The question: which of 9 crystals that contain bismuth has a shear modulus of 11 GPa, within 1 GPa? The shear modulus is calculated with PET-MAD-S 1.6 in UPET, for one candidate at a time. Each candidate's mean nearest-neighbour distance is already known from earlier work. Here they are.

| candidate | structure | mean nearest-neighbour distance (Å) |
|---|---|---|
| InBi3N4 | Pm-3m | 2.502 |
| V6BiSb3 | R3m | 2.669 |
| SrCaBi | Imm2 | 3.354 |
| Rb3KBi8 | P-4m2 | 3.498 |
| Pt4Bi7Sb | R3 | 2.765 |
| LiBiCl6 | R-3 | 2.517 |
| Ga2InBi3 | P3m1 | 2.776 |
| VCdBiO6 | P-1 | 1.888 |
| Mg3BiAs | Pmm2 | 2.733 |

Among crystals that contain bismuth, a larger mean nearest-neighbour distance mostly goes with a lower shear modulus. We use this to choose the next candidate.

First up is SrCaBi, with a result of 22 GPa. The result is above the target. We move to Rb3KBi8, with a larger mean nearest-neighbour distance of 3.498 Å. Its result is 11 GPa. This is the crystal we were looking for.